**Finding the strain along a shortest lattice vector under uniaxial stress that gives AuHO2 (single layer) a chosen minimum direct gap**

For AuHO2 (single layer), the minimum direct gap should reach 1.469 eV, within 0.010 eV. The task is to find the strain along a shortest lattice vector under uniaxial stress at which this happens. Each run is an LDA calculation in GPAW. These calculations start from structures that had already been relaxed with PBE. Results can be computed for -1.5, -0.75, 0, +0.75 and +1.5 %, but not for any other setting.

A first run is made at 0 %. It gives 1.615 eV. The result is above the target. With only one run, the direction is not yet known. A second run at +1.5 % gives 1.473 eV. This is within the tolerance. The search is complete.